**Exercise: choosing among crystals of two elements by Debye temperature**

Exercise: which of 12 crystals of two elements has a Debye temperature of 210.90 K, within 10.00 K? The Debye temperature is calculated with PBE+D3(BJ) in VASP, one candidate at a time.

Below, volume per atom for each candidate, taken from earlier calculations.

```
candidate    structure  volume per atom (Å³)
HfSe2             Pa-3                 23.26
TiTe2        CdI2 type                 25.12
La3Sn       Cu3Au type                 30.55
SrO          rock salt                 17.17
BP         zinc blende                 11.43
InN           wurtzite                 15.75
LaH2          fluorite                 14.60
ZrTe2        CdI2 type                 28.36
SrH2          fluorite                 16.33
LuH2          fluorite                 10.23
La3In       Cu3Au type                 30.99
AlP        zinc blende                 20.24
```

For crystals of two elements, earlier results show that those with a larger volume per atom mostly have a lower Debye temperature, so the choice follows volume per atom.

The first candidate is LaH2, with a Debye temperature of 339.52 K.

To bring the value down, we choose a larger volume per atom. AlP has 20.24 Å³ and gives 542.63 K.

With AlP, the result departs from the target despite the rule of thumb. Volume per atom is therefore not everything, and we proceed. Since the value is too high, La3In follows, its volume per atom being larger at 30.99 Å³. It yields 181.91 K.

Linear estimate from the last two results: a volume per atom of about 30.13 Å³. The closest remaining candidate is La3Sn, at 30.55 Å³. It gives 204.43 K.

This crystal meets the tolerance and ends the search.